The aim is to find the biaxial strain in its plane at which WS2 (single layer) has a mean nearest-neighbour distance of 2.421 Å, to within 0.001 Å. Calculations use WC in SIESTA 5.4.2. Calculations can be done at -0.8, 0, +0.8 and +1.6 % only, which sets the resolution of the answer.

The search begins at 0 %, which gives 2.411 Å. Setting +0.8 % is tried next and gives 2.416 Å. The choice follows from the last result being too low, since stretching a crystal usually moves its atoms apart.

The straight line through the last two results meets the target at roughly +1.60 %. Running at the nearest setting, +1.6 %, gives 2.421 Å. The result is close enough to 2.421 Å, and no further runs are needed.